### Target isotopically pure lattice thermal conductivity at 300 K of MgSe (wurtzite): search over biaxial strain in the (0001) plane

At which biaxial strain in the (0001) plane does the isotopically pure lattice thermal conductivity at 300 K of MgSe (wurtzite) reach 14.5 W/(m K), within 0.2 W/(m K)? Calculations with PET-OMat-S+D3(BJ) in UPET answer this. No settings other than -2, -1, 0, +1 and +2 % are available for runs.

At 0 % the result is 17.4 W/(m K). Too high. With one run the direction is unknown, so a second run is made at +2 %: 18.8 W/(m K).

The last step went the wrong way. On the other side, −1 % gives 16.0 W/(m K). A straight line through the last two runs reaches the target at about −2.6 %. The nearest available setting, −2 %, gives 14.6 W/(m K). This is within the tolerance. The search is complete after four runs.

The table below gives every run in order of execution.

```
strain (%)  lattice thermal conductivity at 300 K, single isotopes (W/(m K))
0                                                                       17.4
2                                                                       18.8
−1                                                                      16.0
−2                                                                      14.6
```